**Finding the share of In replaced by Al that gives InO (I4/mmm) the wanted volume per atom**

The question here is which share of In replaced by Al gives InO (I4/mmm) a volume per atom of 13.0 Å³, within 0.3 Å³, and we settled it with B3PW91 calculations in VASP. The available runs are restricted to 0, 25, 50, 75 and 100 %, and intermediate settings were not computed.

The first run, at 0 %, gives 18.3 Å³. With the first run at an extreme setting giving too high a value, there was only one way to go, and 50 % was run next, giving 15.1 Å³. A straight line through the last two runs reaches the target at about 83 %. The nearest available setting is 75 %, which gives 14.0 Å³. A linear estimate from the last two runs points to about 98 %. We used 100 %, as near to this as possible, and found 12.8 Å³. The target, 13.0 Å³, is thus reached within the tolerance after four runs, and the search ends.